### Finding the pressure at which ZrHf4O10 (C2/m) reaches a target mean nearest-neighbour distance

To answer at which pressure the mean nearest-neighbour distance of ZrHf4O10 (C2/m) reaches 2.1460 Å within 0.0010 Å, runs with PBEsol in VASP 6.6.1 are carried out. Within this work, runs are possible at 0, 2.5, 5 and 10 GPa and at no other settings.

With 0 GPa as the first setting, the result is 2.1693 Å. It is known that pressure usually brings the atoms closer together. With the present value too high, the next run therefore uses 2.5 GPa, which yields 2.1631 Å.

A straight line through the last two runs reaches the target at about 9.4 GPa. The nearest available setting is 10 GPa, and it gives 2.1457 Å. Since this result is close enough to the target of 2.1460 Å, the search ends.